### Screening crystals that contain nitrogen for a chosen value of the minimum direct gap

Using G0W0@PBE in VASP 6.6.1, we calculate the minimum direct gap of 11 crystals that contain nitrogen one at a time until one comes to 1.099 eV, within 0.100 eV. Note for reference: the atomic positions and cells were relaxed with PBEsol before these calculations were run.

The table below gives the known mean atomic mass of each candidate.

```
candidate	mean atomic mass (u)
AlIn2N3 (I-4m2)	49.77
YAl2GaN4 (P-42m)	33.58
ScAl5N6 (P3m1)	21.99
ScBN2 (P3m1)	20.95
B4PN3 (Cm)	14.53
ScAlInN3 (I4mm)	38.13
YSc2InN4 (I-4m2)	43.71
Sc3InN4 (P-6m2)	38.21
MgSiN2 (R3m)	20.10
Mg4HfN4 (P-43m)	36.86
Y2AlBN4 (Pm)	33.95
```

Among crystals that contain nitrogen, a higher mean atomic mass has mostly gone together with a smaller minimum direct gap in earlier results, and we use this to choose.

1. The first candidate is YAl2GaN4, with a minimum direct gap of 3.714 eV.
2. The value exceeds the target, so we turn to a crystal with a higher mean atomic mass. For AlIn2N3, at 49.77 u, the result is 1.119 eV.

Since the result lies within the tolerance, this is the crystal sought and no further candidates need checking.